**Determination of the biaxial strain in the (111) plane that yields a prescribed volume per atom in Pd (fcc)**

For Pd (fcc), the biaxial strain in the (111) plane giving a volume per atom of 14.31 Å³ within 0.02 Å³ is searched for, using PBEsol as implemented in ABINIT. The settings considered here are restricted to -1.5, -0.75, 0, +0.75 and +1.5 %.

At 0 %, a value of 14.53 Å³ is obtained. It is known that stretching a crystal usually gives it more volume. With the current value too high, the calculation was therefore repeated at -1.5 %, which yielded 14.32 Å³. The result is therefore sufficiently close to the target of 14.31 Å³, and no further runs were needed.